Setting the density of Al2O3 (R-3c) through the strain along [1-100] under uniaxial stress

For Al2O3 (R-3c), the aim is to find the strain along [1-100] under uniaxial stress at which the density becomes 3.891 g/cm³, within 0.005 g/cm³. This was done with PBEsol, using VASP. I should say that runs are possible at -1.5, 0, +1.5 and +3 % and at nothing in between.

The first setting tried was 0 %, and it gave 3.954 g/cm³. The value so far is too high. Since stretching a crystal usually lowers its density, the next setting belongs on the side that corrects this, so I tried +1.5 %, which gives 3.923 g/cm³.

The linear estimate from the two latest runs is about +3.0 %. At +3 %, the nearest setting available, the result was 3.892 g/cm³. This result is close enough to 3.891 g/cm³, so no further runs are needed. The search took three runs in total.